# Setting the effective electron mass of NaLiNb2O6 (R3) by variation of shear strain between [0001] and [11-20]

A search was made for the shear strain between [0001] and [11-20] that brought the effective electron mass of NaLiNb2O6 (R3) to 1.150 mₑ, within 0.020 mₑ, using calculations with PBEsol in Quantum ESPRESSO 7.5. Only the settings 0, +0.75, +1.5 and +2.25 % were accessible to the calculations.

The initial setting was 0 %, for which 1.431 mₑ was obtained. Because the opening run sat at an extreme of the range and its result exceeded the target, the search continued from the one side left open. Setting +1.5 % was tried next and yielded 1.164 mₑ. This met the target of 1.150 mₑ within the tolerance, and no further runs were made.